Let us find the biaxial strain in the (001) plane at which Sc3InN4 (Pmm2) reaches a band gap of 2.630 eV, to within 0.007 eV. We try settings one at a time, calculating each with GPAW 26.7.0 at the GLLB-SC level. Before these calculations, the crystal structures had been relaxed with r2SCAN. Keep in mind that results can be obtained for 0, +1, +2 and +3 % only, so those are the settings we can check.

The first run, at 0 %, gives 2.645 eV. We began at one end of the range and got a value above the target. The search can only continue in one direction now. Trying +1 % gives 2.610 eV. Neither 0 % nor +1 % gives a result within the tolerance, although the target of 2.630 eV lies between them and they are neighbouring settings. The nearer one is 0 %, at 2.645 eV. If we join the two results with a straight line, the target is reached at about +0.4 %.